Biaxial strain in the (001) plane required for a target electronic permittivity of SrCl2 (fluorite)

The biaxial strain in the (001) plane is sought at which SrCl2 (fluorite) has an electronic permittivity of 2.97 within 0.01. Each run is a PBEsol calculation in the unnamed plane-wave code. Settings other than -2, -1, 0, +1 and +2 % are not available.

The search begins at 0 %, giving 3.02. The result exceeds the target, and one run cannot show the way, so a run at −1 % follows. It yields 3.04. The last two runs, joined by a straight line, reach the target at about +2.5 %. The run at +2 %, the nearest setting, yields 2.97. The target 2.97 is met within the tolerance, which ends the search after three runs.